## Strain along [110] under uniaxial stress and the minimum direct gap of ZnSe (zinc blende)

We seek the strain along [110] under uniaxial stress for which the calculated minimum direct gap of ZnSe (zinc blende) equals 1.84 eV within 0.01 eV. All runs use r2SCAN+D3(BJ) in GPAW. Calculations are available only at the following settings: 0, +1.5, +3 and +4.5 %.

Starting at 0 %, the calculation gives 1.98 eV.
An extreme setting was used first, and the value it produced is above the target. Because no setting lies further out, the search proceeds inward to +1.5 %, which gives 1.91 eV.
A linear estimate gives about +3.0 %. The next run uses the nearest available setting, +3 %, and yields 1.84 eV.
The target is reached within the tolerance after three runs, and the search ends here.